### Finding the biaxial strain in the (001) plane at which K2NaCl3 (I4/mmm) reaches a target effective hole mass

The task is to find the biaxial strain in the (001) plane at which K2NaCl3 (I4/mmm) has an effective hole mass of 1.86 mₑ, to within 0.01 mₑ. Calculations with WC, performed in FLEUR MaX-R8.1, provide the answer. Before the present calculations, all structures were relaxed with PBE. Each run must use one of the following settings: -3, -2, -1 and 0 %.

A first calculation is made at 0 %. The result is 1.93 mₑ.

An initial value above the target, obtained at the limit of the range, left settings on only one side to try. Next was −1 %: 1.86 mₑ.

With this value the target of 1.86 mₑ is met within the tolerance, and the search is finished.